# Search among crystals that contain boron for a set maximum zone-centre phonon frequency without LO shift

The search covers 12 crystals that contain boron, and ends when a candidate with a maximum zone-centre phonon frequency without LO shift of 1056 cm⁻¹, within 30 cm⁻¹, is found. Each GFN1-xTB calculation is done in tblite 0.8.0.

Each candidate's mean nearest-neighbour distance is already known from earlier work and is given in the table below.

| candidate | mean nearest-neighbour distance (Å) |
|---|---|
| B3AsN2 (Cm) | 1.5576 |
| AlB7P2N6 (Pm) | 1.6026 |
| B3PN2 (R32) | 1.5351 |
| B3As2P (Imm2) | 2.0040 |
| AuB3As3 (Pm) | 1.8777 |
| InB7As3P5 (Cm) | 2.0260 |
| BN (R3m) | 1.4462 |
| GaB3P2N2 (P-6m2) | 1.8273 |
| B3AsN2 (C2/m) | 1.5702 |
| B6AsN5 (Cm) | 1.6120 |
| B5SbN6 (Amm2) | 1.4982 |
| B5As2N3 (Imm2) | 1.6554 |

In earlier results for crystals that contain boron, those with a larger mean nearest-neighbour distance have mostly had a lower maximum zone-centre phonon frequency without LO shift. This trend, which holds for crystals that contain boron, is used to guide the choice.

The search starts with BN, which gives 1255 cm⁻¹. As the result is too high, the search moves to a larger mean nearest-neighbour distance, choosing B3AsN2 (C2/m) (1.5702 Å). This gives 1274 cm⁻¹. Against expectation, the value for B3AsN2 (C2/m) is further from the target, so the mean nearest-neighbour distance is only part of the picture. As the result is too high, the search moves to a larger mean nearest-neighbour distance, choosing B6AsN5 (1.6120 Å). This gives 1071 cm⁻¹. This is the crystal being sought, so the search ends here.